We look for the biaxial strain in the (0001) plane that brings the mean nearest-neighbour distance of Ga3InSe2S2 (P3m1) to 2.4701 Å, allowing a deviation of 0.0010 Å. The runs are PET-OMat-S+D3(BJ) calculations carried out in UPET. Calculations are available only at 0, +1, +2 and +3 %, so the answer has to be chosen from among these settings.

A first calculation at 0 % yields 2.4603 Å. We know that stretching a crystal usually moves its atoms apart. With the value so far too low, this tells us to continue with +1 %, and that run yields 2.4697 Å. That is close enough to the target, and the search is complete after two runs.